At which pressure does the density of CdSnO2 (P4/nmm) reach 5.831 g/cm³, within 0.020 g/cm³? r2SCAN calculations in VASP answer this. The accessible settings are limited to 0, 1.5, 3, 4.5 and 6 GPa.

Run one, at 0 GPa: 5.485 g/cm³.

The current value is too low, and pressure raises the density. This points to 1.5 GPa as the next setting. It gives 5.638 g/cm³.

By a linear estimate the target lies at about 3.4 GPa. The run at 3 GPa, the nearest setting, gives 5.766 g/cm³.

Right direction, not far enough. The run at 4.5 GPa gives 5.879 g/cm³.

No setting meets the tolerance. The results for 3 GPa and 4.5 GPa bracket the target of 5.831 g/cm³, but neither lies within tolerance. The closest is 4.5 GPa, at 5.879 g/cm³. A straight line between the two results reaches 5.831 g/cm³ at about 3.9 GPa.